I look for the biaxial strain in the (001) plane at which the Debye temperature of InBN2 (P-4m2) comes to 646.81 K, within 0.60 K, using PBEsol in Quantum ESPRESSO. I can give results for -1, -0.5, 0, +0.5 and +1 % only, since these are the settings at which runs are possible.

The run at 0 % comes first and gives 650.75 K. The value is too high. With only one run the direction is unknown, so I try -0.5 % next, which gives 652.80 K. From a straight line through the last two points, the target should lie at about +0.96 %. The closest setting I can use is +1 %, and it gives 644.96 K. The last two runs, joined by a straight line, point to about +0.65 %. I take +0.5 % as the nearest setting and obtain 648.11 K. The search ends without a match. The target, 646.81 K, falls between the results for the neighbouring settings +0.5 % and +1 %, and neither result is within the tolerance. My best run is +0.5 %, with 648.11 K. A linear estimate between the two gives about +0.71 %.